The share of Sr replaced by Ca giving SrPb3 (Cu3Au type) a lattice parameter a of 5.032 Å (within 0.005 Å) is sought. Each run uses PBE in Quantum ESPRESSO. Runs are available only at 0, 25, 50, 75 and 100 %.

At 0 %: 5.054 Å. Result of the first run is above the target. That run already sat at the limit of the range, so the search can only move one way. 50 % gives 5.010 Å. From a linear fit to the last two runs, target near 25 %. Closest setting 25 % gives 5.032 Å. The result is close enough to 5.032 Å. Search ends.